Which of 13 crystals of four elements has an effective electron mass within 0.010 mₑ of 0.110 mₑ? Candidates are calculated one by one with LDA in SIESTA.

For each candidate, the band gap from earlier calculations is given below.

```
candidate    structure  band gap (eV)
Cs2NbSbO6        Fm-3m           1.04
Mg4AsBr4Cl         P-6           2.02
Ba4ZrPb3O12      Im-3m           0.80
ZnCdHgS3          P3m1           0.62
Cd4TeSe2S           Cm           0.46
Al3GaIn4N8          Pm           1.05
Mg2CdHg2S5       I-4m2           1.03
Sc3AlB2N6           Cm           1.64
Al2Ga2InP5        Imm2           1.33
Mg2SiGeAs4         I-4           1.07
Ga3AsPN           P2_1           1.28
LiSiGeN3            Cm           3.84
MgPbTeSe           R3m           0.41
```

Earlier results for crystals of four elements show that those with a larger band gap mostly have a larger effective electron mass. This guides the choice of the next candidate.

The first candidate is Mg2SiGeAs4, with an effective electron mass of 0.097 mₑ.

Below target. Next is Ga3AsPN, chosen for its larger band gap (1.28 eV), with the result 0.114 mₑ.

The result matches the target of 0.110 mₑ within the tolerance, so this crystal is the one sought.